Here 11 crystals with the cubic perovskite structure are screened for a transverse speed of sound of 2.835 km/s, with a tolerance of 0.090 km/s, by calculating one candidate after the other with CHGNet 0.3.0 in the chgnet package. For all candidates the mean atomic mass is known in advance, as shown in the following table.

```
candidate  mean atomic mass (u)
MgSnO3                    38.20
BaNbO3                    55.65
SrZrO3                    45.37
CaSnO3                    41.36
HfPbO3                    86.74
CsGeCl3                   62.38
BaSnO3                    60.81
CsGeI3                   117.25
CsGeBr3                   89.05
SrRuO3                    47.34
BaIrO3                    75.51
```

Earlier results for crystals with the cubic perovskite structure show that those with a higher mean atomic mass mostly have a lower transverse speed of sound, which helps guide the choice of the next candidate. Starting with HfPbO3, the calculation gives 2.443 km/s. That is too low, so the next candidate should have a mean atomic mass that is lower: BaIrO3, with 75.51 u. It gives 2.008 km/s. The result for BaIrO3 moved away from the target, against the rule of thumb, so the mean atomic mass is evidently not all that matters. The search continues regardless. Being too low, this calls for a candidate with a mean atomic mass that is lower. BaNbO3, at 55.65 u, gives 2.764 km/s. This is the crystal we were looking for, so the search stops here.